Finding the strain along [0001] under uniaxial stress at which MoSiC2 (P3m1) reaches a target minimum optical phonon frequency

The question is at which strain along [0001] under uniaxial stress the minimum optical phonon frequency of MoSiC2 (P3m1) reaches 135.1 cm⁻¹, within 2.0 cm⁻¹. This can be answered with calculations using PET-OMat-S in UPET 0.3.1. The set of settings is fixed at -1.5, 0, +1.5 and +3 %, and runs outside that set are not possible.

Starting at +1.5 %, the calculation gives 160.5 cm⁻¹. The value is above the target. With only one point the direction is unknown, so I tried +3 % next, which gives 169.9 cm⁻¹.

Drawing a straight line through the last two points puts the target near -2.6 %. I used -1.5 %, the closest available setting, and got 136.1 cm⁻¹. That falls within the tolerance around the target, which ends the search.

Here are all the runs described above, in the order they were made:

| strain (%) | min. optical phonon at Γ (cm⁻¹) |
|---|---|
| 1.5 | 160.5 |
| 3 | 169.9 |
| -1.5 | 136.1 |